### Looking through crystals that contain platinum for a wanted minimum direct gap

Using LDA in Quantum ESPRESSO, calculate the minimum direct gap of 10 crystals that contain platinum one by one until one comes to 1.02 eV within 0.03 eV. Before these runs the structures were relaxed with a different method, PBE.

Each candidate's mean atomic mass, known beforehand, is listed below.

| candidate | structure | mean atomic mass (u) |
|---|---|---|
| K2PtC2 | P-3m1 | 59.46 |
| Cs2PtC2 | P-3m1 | 96.98 |
| Rb2PtC2 | P-3m1 | 78.01 |
| Ti2PdPtSiGe | Pmm2 | 82.99 |
| ZrPtGe | half-Heusler | 119.64 |
| Cs2PtBr6 | Fm-3m | 104.48 |
| K2PtBr6 | Fm-3m | 83.63 |
| TiPtGe | half-Heusler | 105.19 |
| Hf2PdPtSiGe | Pmm2 | 126.53 |
| Na2PtC2 | P-3m1 | 53.02 |

For crystals that contain platinum, a higher mean atomic mass has mostly gone with a larger minimum direct gap in earlier results. This guides the choice here.

Run 1: Ti2PdPtSiGe, with a minimum direct gap of 0.83 eV. Result below target. Next candidate Cs2PtC2, whose mean atomic mass of 96.98 u is higher. It gives 1.19 eV. Linear estimate from the last two results: target near a mean atomic mass of 90.37 u. Closest remaining candidate is K2PtBr6 (83.63 u). Result: 1.02 eV. This crystal meets the target of 1.02 eV. Search ended after three runs.